### Tuning the volume per atom of AlNi2Cu4Pt (R-3m) by pressure

We search for the pressure that brings the volume per atom of AlNi2Cu4Pt (R-3m) to 12.271 Å³, with a tolerance of 0.040 Å³. Each run uses MACE-MPA-0 in MACE. The calculations can be set up for the following settings and no others: 0, 3, 6 and 12 GPa.

The first run, at 3 GPa, gives 12.179 Å³.

It is known that pressure lowers the volume per atom. The value so far is too low, so the next run uses 0 GPa, with a result of 12.400 Å³.

Between the neighbouring settings 0 GPa and 3 GPa the result passes the target of 12.271 Å³, yet neither falls within the tolerance. The closer one is 3 GPa, at 12.179 Å³. By linear interpolation the target would be reached at about 1.8 GPa.